At which pressure does the mean nearest-neighbour distance of ZnBe2Al2Ni (Pm) reach 2.2325 Å? A deviation of 0.0030 Å is allowed. The runs use PBE in VASP. The settings at which a calculation may be performed are restricted to 0, 4, 8 and 12 GPa.

Start at 0 GPa. The result is 2.2811 Å.
So far the result was too high. It is known that pressure usually brings the atoms closer together. That pointed to 4 GPa as the next setting. The run gave 2.2582 Å.
Draw a straight line through the last two results. It meets the target near 8.5 GPa. The closest setting is 8 GPa, which gives 2.2341 Å.
The target is 2.2325 Å, and this is within the tolerance. We stop here.